We ask at which biaxial strain in the (0001) plane the volume per atom of TiMoGe2 (P-6m2) reaches 16.38 Å³, within 0.02 Å³, and answer this with PBE calculations in Quantum ESPRESSO 7.5. Runs are available at 0, +0.8, +1.6 and +2.4 % and at no other settings.

At +0.8 %, the starting point, the result is 16.25 Å³.

The value so far is too low. Since stretching a crystal usually gives it more volume, the next run moved to +1.6 %, which gave 16.37 Å³. That result lies within the tolerance, and no further runs were needed. The search took two runs in total.